## Screening crystals of space group F-43m for a target density

Which of 12 crystals of space group F-43m has a density of 3.905 g/cm³ within 0.200 g/cm³? Candidates calculated in turn with PBEsol using VASP 6.6.1. Candidates with their known mean atomic mass:

```
candidate,mean atomic mass (u)
BaSrNiWO6,56
CaTaFe4,74
MgZnAl4Se8,59
MnGaAgPt,107
BaMgFeH6,25
ScTiCo4,55
TaAlCo4,74
In2AuSb,137
Ga2SbAs,84
Be5Pd,25
ZnCoRuSi,63
SrMgZrVO6,35
```

Earlier results for crystals of space group F-43m show that a higher mean atomic mass mostly goes with a higher density. This guides the choice of candidates here.

ScTiCo4 first. Result 7.452 g/cm³.

Above target. The next candidate, BaMgFeH6, has a lower mean atomic mass of 25 u and returns 3.927 g/cm³.

That meets the target of 3.905 g/cm³, so this crystal is the one looked for. Stopped after two runs.